A search of crystals of space group Pm-3m that contain phosphorus for a chosen lattice parameter a

This entry searches 8 crystals of space group Pm-3m that contain phosphorus for one whose lattice parameter a is 5.4744 Å to within 0.0200 Å. Candidates are calculated one after another with PET-OMAD-S, using UPET. What is known beforehand is the mean atomic mass of each candidate, as given below.

\begin{tabular}{lr}
\hline
candidate & mean atomic mass (u) \\
\hline
Sn4As3P & 91.32 \\
La4P3Se & 90.94 \\
La4P3Te & 97.02 \\
Y4P3S & 60.08 \\
La4P3S & 85.08 \\
La4PS3 & 85.35 \\
Sc4AsP3 & 43.46 \\
Sn4AsP3 & 80.34 \\
\hline
\end{tabular}

The choice is guided by earlier results for crystals of space group Pm-3m that contain phosphorus, in which the mean atomic mass and the lattice parameter a mostly rise together.

1. Starting with La4P3S, the calculation gives 5.9542 Å.
2. To bring the result down, a crystal with a lower mean atomic mass is needed, and Sc4AsP3, with a mean atomic mass of 43.46 u, gives 5.2910 Å.
3. A straight line through the last two results puts the target at a mean atomic mass of about 54.97 u. Of the candidates left, Y4P3S comes nearest, at 60.08 u, and gives 5.5682 Å.

The search ends here without a match. Taken together, the results so far and the rule that guided the search place the mean atomic mass of the wanted crystal between 43.46 u and 60.08 u, yet none of the untried candidates falls in that range. The closest value found was that of Y4P3S, at 5.5682 Å.